Selecting from crystals that contain manganese by Fermi velocity

The target is a Fermi velocity of 4.46 ×10⁵ m/s, within 0.20 ×10⁵ m/s. The candidates are 14 crystals that contain manganese. Each run uses r2SCAN in GPAW 26.7.0 on one candidate. The crystal structures had been relaxed with PBEsol before these calculations.

The following table gives the mean atomic mass of each candidate, known beforehand.

```
candidate,structure,mean atomic mass (u)
MnNi2Sn,Heusler,72.76
MnCoNi2,P3m1,57.81
NbMn2Al,Heusler,57.44
MnAs,NiAs type,64.93
Mn2ReSi,Heusler,81.04
Mn3Si,Fm-3m,48.22
MnPt,CsCl type,125.01
MnNiAuGe,F-43m,95.81
VMnSbAs,P3m1,75.64
MnFe2Ge,Heusler,59.81
VMnBiAs,P3m1,97.45
MnPd,CsCl type,80.68
Mn2FeSb,F-43m,71.87
MnO,rock salt,35.47
```

Within crystals that contain manganese, the Fermi velocity is mostly higher where the mean atomic mass is higher. This rule from earlier results directs the search.

The first run is for NbMn2Al. It gives 2.61 ×10⁵ m/s. The result is too low. So the search turns to a higher mean atomic mass. The choice is MnPd, at 80.68 u. Its result is 7.25 ×10⁵ m/s. A linear estimate gives about 66.71 u for the mean atomic mass. Among the remaining crystals, MnAs at 64.93 u is nearest. It gives 4.59 ×10⁵ m/s. The target of 4.46 ×10⁵ m/s is reached within the tolerance. This crystal is the answer, found after three runs.